**Locating a crystal with a set volume per atom among crystals that contain iridium**

Calculations with CHGNet 0.3.0 in the chgnet package are made for one candidate at a time to find which of 11 crystals that contain iridium has a volume per atom of 14.700 Å³ to within 0.200 Å³.

For guidance, the mean atomic mass of each candidate is known and tabulated here.

| candidate | structure | mean atomic mass (u) |
|---|---|---|
| VIrO4 | Cmmm | 51.2 |
| YIr2Si2 | I4/mmm | 105.9 |
| Cu2Ir | CdI2 type | 106.4 |
| PtIr | R-3m | 193.7 |
| La2In8Ir | P4/mmm | 126.2 |
| IrRu | CsCl type | 146.6 |
| V3Ir | Pm-3n | 86.3 |
| LuIr2Si2 | I4/mmm | 123.1 |
| Ir2RuW | Pmm2 | 167.3 |
| VIr3 | I4/mmm | 156.9 |
| FeNi2Ir | Pmm2 | 91.4 |

The choice of candidates follows a trend seen earlier for crystals that contain iridium. Where the mean atomic mass is higher, the volume per atom is mostly larger as well. Starting with VIr3, the calculated volume per atom is 14.071 Å³. Since the result is below target, Ir2RuW is chosen for its higher mean atomic mass of 167.3 u. It gives 14.701 Å³. This crystal meets the target, and no further candidates need to be checked.